Among 11 crystals that contain sulfur, we seek one whose band gap is 0.491 eV, to within 0.100 eV. Runs in Quantum ESPRESSO with vdW-DF3-opt1 give the band gap candidate by candidate. The crystal structures come from an earlier relaxation with HSE06+D3. The table gives the known mean atomic mass of each candidate.

```
candidate    structure  mean atomic mass (u)
H27C17S            P-1                     6
H4CSN2          P2_1/c                    10
Hf2TiSe5S         P3m1                    92
ZrHf3S8           R-3m                    74
Al2Bi2Te3S3         Pm                    95
In2Bi2Te3S3         Pm                   113
Bi2Sb2Te3S3         Pm                   114
ZrS2              R-3m                    52
Mg2Ga2Te2S3      P-3m1                    60
Y2Bi2Te3S3          Pm                   107
Zr3HfS8           R-3m                    59
```

For crystals that contain sulfur, earlier results link a higher mean atomic mass to a smaller band gap in most cases. The search uses this to pick candidates. The first candidate is Bi2Sb2Te3S3, with a band gap of 0.204 eV. Since the value is too low, we choose In2Bi2Te3S3, whose mean atomic mass is lower at 113 u. Its result is 0.439 eV. The result matches the target of 0.491 eV within the tolerance. This is the crystal the search looks for.